The goal is a maximum zone-centre phonon frequency without LO shift of 780.01 cm⁻¹, within 30.00 cm⁻¹, and the candidates are 10 crystals that contain osmium. Calculations with SevenNet-l3i5 in SevenNet are done for one candidate at a time. For each candidate, the mean nearest-neighbour distance has been calculated before. These values are collected in the table below.

```
candidate   structure  mean nearest-neighbour distance (Å)
K2OsBrF5         I4mm                                 2.23
Ni3Os          I4/mmm                                 2.53
Ni2OsSi       Heusler                                 2.51
TaOsSb2O8         I-4                                 1.96
NbCo3Cu3Os      P-4m2                                 2.56
Os4Si3Ge           R3                                 2.42
Ta2OsMo       Heusler                                 2.78
Na2OsSe4        P-62m                                 2.64
IrOsGe         P4/nmm                                 2.54
ThOs2B2          Fddd                                 2.26
```

The selection is guided by a trend seen in earlier results for crystals that contain osmium: a larger mean nearest-neighbour distance mostly comes with a lower maximum zone-centre phonon frequency without LO shift. The first candidate is Ta2OsMo, and its maximum zone-centre phonon frequency without LO shift comes out at 146.40 cm⁻¹. That is too low. A candidate with a smaller mean nearest-neighbour distance is needed, so K2OsBrF5 (2.23 Å) comes next and gives 579.83 cm⁻¹. A linear estimate from the last two results places the target near a mean nearest-neighbour distance of 1.98 Å. The closest remaining candidate is TaOsSb2O8 (1.96 Å), which gives 798.82 cm⁻¹. That value is close enough to 780.01 cm⁻¹, so this crystal is the one sought, found after three runs.